We are given 13 crystals that contain silicon. We look for one whose band gap equals 4.260 eV to within 0.200 eV. Each candidate is calculated separately with AM05 in SIESTA. Before these calculations, all structures had been relaxed with r2SCAN.

The table below gives the known mean atomic mass of every candidate.

\begin{tabular}{lrr}
\hline
candidate & structure & mean atomic mass (u) \\
\hline
Si3Sn3N8 & R3 & 39.46 \\
CoSi & NiAs type & 43.51 \\
SnSiO4 & P6\_3mc & 35.13 \\
Ti3Mo3Si4 & Amm2 & 54.38 \\
HfTi2SiC4 & P3m1 & 43.79 \\
Nb2V2Si4As3P & I4mm & 54.65 \\
Si2GePbO8 & P3m1 & 38.67 \\
Ti4PdPt3Si2Sn2 & Cmm2 & 98.06 \\
TiSi2GeO8 & P3m1 & 25.39 \\
Pd3PtSi4 & Pm & 78.34 \\
SiGeO4 & P6\_3mc & 27.45 \\
VMoSi4 & C2/m & 43.21 \\
Ti2Pt2SiGe & R3m & 97.77 \\
\hline
\end{tabular}

For crystals that contain silicon, earlier results link the mean atomic mass to the band gap. A higher mean atomic mass mostly comes with a smaller band gap. The search follows this trend.

A first calculation for VMoSi4 yields a band gap of 0.000 eV. The last result lies below the target. We pick TiSi2GeO8, since its mean atomic mass of 25.39 u is lower. Its result is 4.354 eV. That is close enough to 4.260 eV. This crystal is our answer.